Which of 13 crystals that contain arsenic reaches a Debye temperature of 335.1 K, within 20.0 K? Candidates are calculated one after another with MACE-MPA-0 in MACE. Mean atomic mass is already known for each candidate:

```
candidate           mean atomic mass (u)
PbAs2O6 (P-31m)                       50
Li2TaAsO6 (R3)                        37
AlGa4As5 (R3m)                        68
K2TaAsO6 (Fm-3m)                      43
Cd2AsI (R-3m)                        107
Al8SbAs4PN2 (Fmm2)                    44
Ga4Sb2AsP (Pm)                        79
Al3As2PO12 (C2)                       25
BaLi2MgAsPO8 (P3)                     29
RbSn2As3O12 (R-3)                     41
GaAl3As4 (P3m1)                       56
Al2Ga4As5P (P3m1)                     62
Al3InSb3As (R3m)                      79
```

In earlier results for crystals that contain arsenic, the mean atomic mass and the Debye temperature mostly move in opposite directions. A candidate with a higher mean atomic mass is therefore expected to have a lower Debye temperature.

The search starts with Li2TaAsO6: Debye temperature is 649.0 K.

Al3InSb3As follows, chosen for its higher mean atomic mass of 79 u. Result: 247.8 K.

From a straight line through the last two points, the target lies at a mean atomic mass of roughly 70 u. AlGa4As5, with 68 u, comes closest and gives 307.2 K.

The last two results, joined by a straight line, point to a mean atomic mass of about 63 u. Next is Al2Ga4As5P (62 u): 330.6 K.

This is close enough to 335.1 K. The crystal sought has been found after four runs.